### Target band gap among crystals of space group R-3

A band gap of 8.15 eV, within 0.20 eV, is looked for among 10 crystals of space group R-3. Candidates are calculated singly with PBE0@PBE in GPAW. Prior to these calculations, the structures were relaxed with PBEsol.

The mean atomic mass is already known for each candidate and is listed below.

```
candidate	mean atomic mass (u)
NaAsF6	26.49
Na2MoSnO6	35.66
LiBiO3	52.78
Hf2ZnHgO6	71.89
Li2TaSbO6	41.26
SiGe3O8	31.16
LiAsF6	24.48
GaInO3	46.51
LiSbF6	30.34
CaPbC2O6	36.73
```

Among crystals of space group R-3, a higher mean atomic mass has mostly been found together with a smaller band gap in earlier results. The choice of the next candidate was guided by this.

1. The search is started with Na2MoSnO6. Its band gap is found to be 4.90 eV.
2. With the result below the target, NaAsF6 is calculated next, as its mean atomic mass of 26.49 u is lower. This yields 8.63 eV.
3. Fitting a straight line to the last two results gives a mean atomic mass of about 27.67 u. So LiSbF6 is next, at 30.34 u. Its result is 8.15 eV.

This crystal is therefore the one that was sought, and the search ends after three runs.